At which biaxial strain in the (0001) plane does the volume per atom of ScInN2 (R-3m) reach 11.73 Å³, within 0.03 Å³? I answer this with PBEsol calculations in VASP 6.6.1. For this exercise, runs are possible at -2, -1, 0, +1 and +2 % only.

At +2 %, the first result is 12.22 Å³. The current result is too high. I use the fact that stretching a crystal usually gives it more volume to choose the side, and run +1 %. The result is 12.05 Å³. A straight line through the last two runs reaches the target at about -0.9 %. The nearest setting available is -1 %, and it gives 11.71 Å³. This is within the tolerance of the target, so I stop here after three runs.